Pressure as a means to set the mean nearest-neighbour distance of W6Mo (C2/m)

This search seeks the pressure at which the mean nearest-neighbour distance of W6Mo (C2/m) equals 2.7265 Å within 0.0020 Å, computed with r2SCAN in VASP. Calculations are available only at 0, 3, 6 and 12 GPa.

The run at 3 GPa returns 2.7352 Å. Because pressure usually brings the atoms closer together, a value that is too high points to 6 GPa. It gives 2.7269 Å. This is within tolerance, and the search ends.